### Search over strain along [0001] under uniaxial stress for a prescribed uniaxial stress in NiSb (NiAs type)

The aim is to find the strain along [0001] under uniaxial stress at which the uniaxial stress of NiSb (NiAs type) equals 1.607 GPa to within 0.300 GPa. Calculations were performed with LAK in VASP. The computed settings are restricted to -2, -1, +1 and +2 %.

Starting at +2 %, the calculation gives 2.796 GPa. The result is too high. The side of the next step is fixed by the fact that more stretching needs more tensile stress, and the run at +1 % gave 1.566 GPa. The result agrees with the target of 1.607 GPa within the tolerance, so no further runs were made.